The aim is an ionisation energy of 5.211 eV (within 0.050 eV) among 10 films that contain indium. revPBE+D3(BJ) calculations in CP2K treat one candidate at a time. All structures had previously been relaxed at the PBE level.

The table below lists the band gap of each candidate, known from earlier calculations.

```
candidate,crystal structure,film,band gap (eV)
Al2GaIn2P5(11-20),R3m,4.0 Å,2.162
InAs(110),zinc blende,10.9 Å,0.642
AlGaInP3(010),Cm,8.0 Å,1.527
InBP2(11-20),R3m,3.7 Å,1.204
GaInO3(100),C2/m,19.4 Å,1.602
InN(11-20),wurtzite,5.3 Å,0.416
GaInAsN(11-20),P3m1,5.6 Å,0.273
InAlN2(11-20),P3m1,8.3 Å,1.015
GaIn4Sb3As2(11-20),R3m,9.0 Å,0.718
GaInCu2O4(11-20),P-3m1,8.0 Å,0.182
```

Within films that contain indium, previous results link a larger band gap mostly to a higher ionisation energy. The next candidate is chosen with this in mind. For InAs(110), the first candidate, the calculated ionisation energy is 4.802 eV. Since the value is too low, InAlN2(11-20) is tried next, having a larger band gap of 1.015 eV. It yields 5.195 eV. This identifies the crystal sought, which concludes the search.